A search was made among 11 crystals of space group Pmmn for a formation energy of -0.574 eV/atom, within 0.100 eV/atom, with each candidate calculated in turn using LDA in VASP. Previously calculated values of the mean nearest-neighbour distance for the candidates were as follows.

```json
[
  {"candidate": "Nb2O5", "mean nearest-neighbour distance (Å)": 1.863},
  {"candidate": "Ti3Cu2Ru", "mean nearest-neighbour distance (Å)": 2.507},
  {"candidate": "ZrHfO4", "mean nearest-neighbour distance (Å)": 2.063},
  {"candidate": "Zr2CN", "mean nearest-neighbour distance (Å)": 2.281},
  {"candidate": "PdSi", "mean nearest-neighbour distance (Å)": 2.484},
  {"candidate": "ZrHfSi2", "mean nearest-neighbour distance (Å)": 2.685},
  {"candidate": "Ag2PdSn", "mean nearest-neighbour distance (Å)": 2.768},
  {"candidate": "YScN2", "mean nearest-neighbour distance (Å)": 2.268},
  {"candidate": "Ta2O5", "mean nearest-neighbour distance (Å)": 1.925},
  {"candidate": "Ti3Cu2Ag", "mean nearest-neighbour distance (Å)": 2.567},
  {"candidate": "Hf2CN", "mean nearest-neighbour distance (Å)": 2.244}
]
```

Earlier results for crystals of space group Pmmn showed that those with a larger mean nearest-neighbour distance mostly had a higher formation energy, and this guided the choice of candidates.

The search began with Ag2PdSn, which gave a formation energy of -0.219 eV/atom. As the value exceeded the target, the next candidate was ZrHfSi2, whose mean nearest-neighbour distance was smaller at 2.685 Å. The result was -0.593 eV/atom. This result identified the crystal that had been sought, after two runs.